**Screening crystals of the CsCl type for a prescribed minimum direct gap**

A crystal with a minimum direct gap of 3.68 eV within 0.20 eV is sought among 11 crystals of the CsCl type. The calculations, performed one candidate at a time, employ HSE06@PBE in GPAW 26.7.0. The crystal structures entering these calculations had been optimized with PBE. For every candidate, the mean atomic mass is available beforehand and is summarized in the table.

| candidate | mean atomic mass (u) |
|---|---|
| CsAu | 164.94 |
| CsBr | 106.41 |
| CsH | 66.96 |
| NaBr | 51.45 |
| RbF | 52.23 |
| RbAu | 141.22 |
| NaCl | 29.22 |
| InI | 120.86 |
| KCl | 37.27 |
| TlI | 165.64 |
| RbI | 106.18 |

The choice of the next candidate is informed by earlier results for crystals of the CsCl type, in which the minimum direct gap tends to be smaller where the mean atomic mass is higher. The first candidate is CsAu, with a calculated minimum direct gap of 1.97 eV. The result being too low, the search proceeds to InI, whose mean atomic mass of 120.86 u is lower. It returns 1.70 eV. For InI, the value departed from the target against expectation, so the mean atomic mass alone does not determine the outcome. The search proceeds nonetheless. With the result too low, CsH is selected for its lower mean atomic mass (66.96 u). Its calculated value is 3.68 eV. Its result meets the target of 3.68 eV, so this is the crystal that was looked for.